Which of 12 crystals that contain selenium has a band gap of 4.299 eV, within 0.030 eV? We calculate the band gap for one candidate at a time, with LDA in GPAW. All structures are first relaxed with PBEsol. Only then do we compute the values.

We already know the mean atomic mass for each candidate:

```
candidate    structure  mean atomic mass (u)
MgPbTeSe           R3m                   110
Ge3Sn2Te4Se         Cm                   104
AlInHgSe4          I-4                    94
Bi2Se            P-3m1                   166
K3NaSe2O6          P-3                    33
Pb7TeSe6          C2/m                   147
MgSc2Se4        spinel                    61
HgPbSeS           P3m1                   130
LaInTeSe           R3m                   115
LiSbSe2       I4_1/amd                    72
ZnCd3SeS3           Cm                    72
Pb6Te2Se3S          Pm                   147
```

Earlier results for crystals that contain selenium show that those with a higher mean atomic mass mostly have a smaller band gap. We use this to guide the choice.

We start with Pb7TeSe6. The result is 0.178 eV.

The value falls short. We choose K3NaSe2O6, whose mean atomic mass of 33 u is lower. The calculation yields 4.300 eV.

This is the crystal we are looking for, so the search ends.